# Biaxial strain in the (001) plane and the density of MgO (rock salt)

The aim was to find the biaxial strain in the (001) plane at which the density of MgO (rock salt) reached 3.678 g/cm³, within 0.010 g/cm³. Each run was a PET-OMAD-S calculation in UPET 0.3.1. No runs were possible at settings other than -2.4, -1.2, 0, +1.2 and +2.4 %.

The first calculation was done at 0 % and gave 3.566 g/cm³. The value so far was too low. Since stretching a crystal usually lowers its density, the next run used −1.2 %, which gave 3.624 g/cm³.

A straight line through the last two runs reached the target at about −2.3 %. The nearest available setting was −2.4 %, which gave 3.684 g/cm³. Since this lay within the tolerance, the search was complete.